We wish to identify which of 10 crystals that contain cadmium comes within 0.04 eV/atom of a formation energy of −1.42 eV/atom. Each candidate is calculated separately in GPAW with r2SCAN.

We start from earlier calculations, which provide the mean nearest-neighbour distance of each candidate. The following table summarizes them.

```
candidate	structure	mean nearest-neighbour distance (Å)
AlCd2CuTe4	I-42m	2.67
GaInCdSe4	P222	2.49
CdSb	P4/mmm	2.92
LiAlCd2Te4	I-42m	2.70
CdFe2O4	I4_1/amd	2.05
MgCd2Se2S	P3m1	2.74
CdAu2SiS4	I-42m	2.29
ZnCd2Br4F2	Pmmm	2.33
NaAlCd2Te4	I-42m	2.73
CdCu4HgSi2O8	Pm	1.81
```

Earlier results for crystals that contain cadmium show that those with a larger mean nearest-neighbour distance mostly have a higher formation energy. We use this trend to guide our choice.

Our starting candidate is CdAu2SiS4, whose formation energy is found to be −0.38 eV/atom.

We are above the target, so we look for a smaller mean nearest-neighbour distance. The choice falls on CdCu4HgSi2O8, with 1.81 Å, which gives −1.38 eV/atom.

This crystal therefore meets the target of −1.42 eV/atom, and the search is complete. It took two runs.